### Biaxial strain in the (10-10) plane needed for a target strain normal to the plane in GeI3 (R-3)

GeI3 (R-3): vary biaxial strain in the (10-10) plane until the strain normal to the plane is −0.58 % (tolerance 0.10 %). Calculated with HSE06+D3 using VASP. Runs are available only at -3, -1.5, +1.5 and +3 %.

Run 1, at −3 %: 1.47 %. −1.5 % was chosen next because a crystal that is stretched in a plane usually gets thinner across it and the value so far is too high. It gives 0.85 %. From a linear fit to the last two runs, target near +2.0 %. Closest setting +1.5 % gives −0.57 %. This is within the tolerance around the target of −0.58 %, so the search ends here after three runs.